## Matching a target bulk modulus across crystals with the zinc-blende structure

Among 12 crystals with the zinc-blende structure, we look for a bulk modulus of 67.95 GPa, within 7.00 GPa. One candidate at a time, WC calculations in SIESTA 5.4.2 give the bulk modulus.

Earlier calculations give the formation energy for every candidate, as the following table shows.

<table>
<tr><th>candidate</th><th>formation energy (eV/atom)</th></tr>
<tr><td>SiGe</td><td>0.0213</td></tr>
<tr><td>GaAs</td><td>−0.3283</td></tr>
<tr><td>ZrAs</td><td>−0.4059</td></tr>
<tr><td>InSb</td><td>−0.0785</td></tr>
<tr><td>BAs</td><td>−0.0542</td></tr>
<tr><td>BeO</td><td>−2.8111</td></tr>
<tr><td>ZnTe</td><td>−0.2525</td></tr>
<tr><td>SiC</td><td>−0.2668</td></tr>
<tr><td>MgO</td><td>−2.6721</td></tr>
<tr><td>ZnO</td><td>−1.5533</td></tr>
<tr><td>GeSn</td><td>0.0224</td></tr>
<tr><td>AlAs</td><td>−0.4823</td></tr>
</table>

Earlier results for crystals with the zinc-blende structure suggest a rule of thumb. If the formation energy is higher, the bulk modulus is mostly lower, and this steers the search. We begin with BeO and obtain a bulk modulus of 256.45 GPa. Since the value is too high, we try GeSn, which has a higher formation energy (0.0224 eV/atom). It gives 52.03 GPa. Fitting a straight line to the last two results gives about −0.1983 eV/atom for the formation energy. The closest candidate left is ZnTe (−0.2525 eV/atom), which yields 53.35 GPa. Since the value is too low, we try AlAs, which has a lower formation energy (−0.4823 eV/atom). It gives 70.85 GPa. This crystal meets the target of 67.95 GPa, so the search ends after four runs.